**Picking a crystal with a given formation energy from crystals that contain tungsten**

Goal: among 11 crystals that contain tungsten, find one whose formation energy is −1.0033 eV/atom, allowing 0.0300 eV/atom either way. We run PBE+D3(BJ) in VASP 6.6.1 for one candidate at a time.

We start from the volume per atom of the candidates, which earlier calculations have already provided.

```
candidate	structure	volume per atom (Å³)
WMoTeSe3	C2/m	20.92
W2TeS3	Imm2	19.35
TaWP2Cl2	P-6m2	17.36
WMo3Se2S6	P3m1	17.88
WMoTeS3	Pmn2_1	19.11
NbW2MoSe5S3	Pm	19.20
WSn3S8	Imm2	21.23
WSnSe2S2	P3m1	20.90
NbWMo2S8	P-6m2	17.60
TiWTe2S2	P3m1	21.13
VWMo2S8	P3m1	17.10
```

Earlier results for crystals that contain tungsten show that those with a larger volume per atom mostly have a higher formation energy. We use that to pick the next candidate. The first candidate, W2TeS3, gives −0.6979 eV/atom. That is too high. The next candidate, WMo3Se2S6, has a smaller volume per atom (17.88 Å³) and gives −0.9040 eV/atom. From the last two results, a straight line suggests a volume per atom of about 17.17 Å³. Among the remaining crystals, VWMo2S8 with 17.10 Å³ is closest. It gives −0.9884 eV/atom. This is close enough to the target of −1.0033 eV/atom, so the search ends with this crystal after three runs.